Finding one of the lead-doped crystals that contain phosphorus with the wanted maximum gap near the Fermi level

Our aim was to identify, among 9 lead-doped crystals that contain phosphorus, a crystal with a maximum gap near the Fermi level of 0.474 eV to within 0.020 eV. Each candidate's maximum gap near the Fermi level was calculated in turn with PBE in the unnamed code. The table below lists the distance to the site's neighbours of the candidates, taken from calculations carried out earlier.

```
candidate,crystal structure,defect,mean distance to neighbours (Å)
NaSrIn3P4,P-43m,"Pb-doped, cell of 36 atoms",2.6833
Ga5As2P3,R3m,"Pb-doped, cell of 30 atoms",2.7160
AlInP2,P-4m2,"Pb-doped, cell of 32 atoms",2.7150
GaInP2,Pmn2_1,"Pb-doped, −2.25% biaxial strain in the (001) plane, cell of 32 atoms",2.6821
ScPO4,I-4,"Pb-doped, cell of 24 atoms",2.2662
AgBiP2S6,–,"Pb-doped, sheet, cell of 30 atoms",2.5647
AlGa3P4,Amm2,"Pb-doped, cell of 32 atoms",2.6818
GaP,wurtzite,"Pb-doped, cell of 36 atoms",2.6699
Ga2In3P5,R3m,"Pb-doped, cell of 30 atoms",2.6781
```

Since earlier work on lead-doped crystals that contain phosphorus found that a larger distance to the site's neighbours usually accompanies a smaller maximum gap near the Fermi level, the candidates were chosen with this in mind. For Pb-doped NaSrIn3P4, the first candidate, the maximum gap near the Fermi level turned out to be 0.441 eV. This is too low, so we turned next to a crystal with a smaller distance to the site's neighbours, namely Pb-doped Ga2In3P5, whose distance to the site's neighbours is 2.6781 Å. It gave 0.275 eV. The value for Pb-doped Ga2In3P5 went the wrong way, contrary to the rule we had assumed, so other influences besides the distance to the site's neighbours must play a part. We kept searching. With the value below the target, we moved to Pb-doped GaP, whose distance to the site's neighbours of 2.6699 Å is smaller, and found 0.488 eV. The search therefore stopped with this crystal as the one being looked for.